For 10 crystals of space group R3c, the mean nearest-neighbour distance is not yet known. The crystal that reaches 1.945 Å, within 0.020 Å, is located by calculating the candidates successively with PBE in VASP 6.6.1.

As a guide, the table below gives the mean atomic mass, which is known for every candidate:

| candidate | mean atomic mass (u) |
|---|---|
| AlInSe3 | 75.74 |
| ZnGeS3 | 46.84 |
| AgOsS3 | 78.86 |
| CoSnO3 | 45.13 |
| TiVO3 | 29.36 |
| LuGaO3 | 58.54 |
| CrGaO3 | 33.94 |
| ZnSnS3 | 56.05 |
| LuYO3 | 62.37 |
| ZnSiS3 | 37.93 |

Earlier results for crystals of space group R3c show that those with a higher mean atomic mass mostly have a larger mean nearest-neighbour distance. This guides the choice of candidates.

The first calculation concerns ZnGeS3, and the result is 2.363 Å. As the result exceeds the target, the next candidate should have a lower mean atomic mass. CrGaO3, with 33.94 u, gives 1.954 Å. This value agrees with the target of 1.945 Å within the tolerance, so this crystal is the one sought.